The search runs over 13 crystals of space group P-6m2 that contain carbon. The target mean nearest-neighbour distance is 2.3470 Å, within 0.0400 Å. One candidate at a time gets an r2SCAN calculation in GPAW. Each candidate comes with a known mean atomic mass. The table shows these values.

```
candidate  mean atomic mass (u)
KZnCO3F                      26
Ba2Cu2CS                     74
Co4AsC2Cl                    46
Na4SrCS                      32
SrCu4CS                      55
Ba2Au2CS                    119
Na4SrSeC                     39
Y2MgC2                       45
KSrCO3F                      29
Ti2NbSiC2                    40
MgSc2C2                      28
Ba2Ag2CS                     89
Ti4AlPbC2                    56
```

We can lean on earlier results for crystals of space group P-6m2 that contain carbon. In those, the mean nearest-neighbour distance is mostly larger where the mean atomic mass is higher. So we pick candidates with that in mind.

The first candidate is KZnCO3F. Its mean nearest-neighbour distance comes out at 1.6762 Å. The result is too low, so the next mean atomic mass should be higher. Ba2Cu2CS has 74 u. It gives 2.5376 Å. Fit a line through the two latest results. It suggests a mean atomic mass of roughly 63 u. Among the rest, Ti4AlPbC2 is closest with 56 u. That gives 2.3319 Å. This meets 2.3470 Å within the tolerance. So the search has found its crystal.